Aim: find the strain along [010] under uniaxial stress at which the volume per atom of ZrPtS4 (P2/m) reaches 19.515 Å³, within 0.020 Å³. Calculations with PBE+D3(BJ) in GPAW 26.7.0 answer this. Runs are possible only at -1.5, 0, +1.5 and +3 %.

At 0 %, the first run gives 19.637 Å³. The value so far is too high. Since stretching a crystal usually gives it more volume, the next setting is -1.5 %. It gives 19.521 Å³. The target 19.515 Å³ is met within the tolerance. The search ends here.